**A search over the pressure for a desired mean nearest-neighbour distance in Zr3HfS8 (P-4m2)**

At which pressure does the mean nearest-neighbour distance of Zr3HfS8 (P-4m2) come to 2.505 Å, within a tolerance of 0.001 Å? Calculations with PBEsol, carried out in VASP 6.6.1, are used to answer this. Runs were possible at 0, 1.5, 3 and 6 GPa only, and the discussion below is confined to these settings.

As a starting point, the calculation at 3 GPa gives 2.518 Å.
At 6 GPa, the calculation gives 2.505 Å. This setting was selected because the preceding value was too high and because pressure usually brings the atoms closer together.
The deviation from the target is within the tolerance. The search is accordingly complete after two runs.